This study searches among 12 films with (010) faces for one with a minimum direct gap of 2.67 eV, to within 0.10 eV, calculating candidates one by one with PBEsol in VASP.

The table below gives the mean nearest-neighbour distance of each candidate, taken from earlier calculations.

```
candidate        crystal structure    film  mean nearest-neighbour distance (Å)
BaSnO2(010)                 P2_1/c   5.5 Å                                 2.18
AlGaIn3P5(010)                Imm2   8.1 Å                                 2.42
AlAuS3(010)                     Cc  16.9 Å                                 2.29
AlIn2As2P(010)                Imm2  12.5 Å                                 2.49
MgZn2CdS4(010)                  Cm   7.8 Å                                 2.32
Al3InBi3As(010)                 Cm   8.9 Å                                 2.63
CaSc2ZrO6(010)              P2_1/c   5.1 Å                                 1.98
Cd3TeSeS(010)                   Cm   4.3 Å                                 2.53
KSeCN(010)                    Pbcm  16.7 Å                                 1.76
BaSeO3(010)                 P2_1/m   5.6 Å                                 1.88
Al3InN4(010)                    Cm   6.4 Å                                 1.86
OsP2(010)                     Pnnm  14.7 Å                                 2.26
```

Earlier results for films with (010) faces show that those with a larger mean nearest-neighbour distance mostly have a smaller minimum direct gap. This trend guides the choice of the next candidate. The first candidate is OsP2(010), and its minimum direct gap comes out as 0.64 eV. As the result falls short of the target, we turn to a crystal with a smaller mean nearest-neighbour distance, namely KSeCN(010) (1.76 Å), which yields 3.66 eV. Joining the last two results with a straight line points to a mean nearest-neighbour distance of about 1.92 Å. Among those still untried, BaSeO3(010) (1.88 Å) is nearest, and its result is 4.46 eV. The result for BaSeO3(010) moved away from the target, contrary to the rule of thumb, so the mean nearest-neighbour distance is evidently not all that counts. The search continues. Since the last result is too high, BaSnO2(010) is chosen next for its larger mean nearest-neighbour distance of 2.18 Å. The calculation gives 2.63 eV. This crystal is therefore the one that was looked for, and the search ends here.